**Screening crystals of space group P2_1/c by minimum direct gap**

We have 9 crystals of space group P2_1/c and want one whose minimum direct gap is 4.585 eV, give or take 0.100 eV. We calculate the minimum direct gap for one candidate after another with mBJ in VASP. Before these calculations, we relax the crystal structures with a different method, PBE.

For each candidate, the mean atomic mass is already known. Here it is:

\begin{tabular}{lr}
\hline
candidate & mean atomic mass (u) \\
\hline
ZrO2 & 41.07 \\
Mg3P2O8 & 20.22 \\
Mg3N2O8 & 17.61 \\
Sr2ZnWO6 & 52.05 \\
Li2ZnO2 & 22.25 \\
HfO2 & 70.16 \\
SiGeO4 & 27.45 \\
Mg3As2O8 & 26.98 \\
Cs2Se & 114.93 \\
\hline
\end{tabular}

We lean on a trend from earlier results. In crystals of space group P2_1/c, the ones with a higher mean atomic mass mostly show a smaller minimum direct gap, and that tells us where to look.

We begin with Cs2Se and get 3.461 eV. That lands too low. We choose Sr2ZnWO6, which has a lower mean atomic mass of 52.05 u, and get 4.271 eV. Fitting a straight line to the last two results, we land at a mean atomic mass of roughly 27.67 u. Among those left, SiGeO4 is closest with 27.45 u, and it gives 4.519 eV. This crystal meets 4.585 eV, and we need to look no further.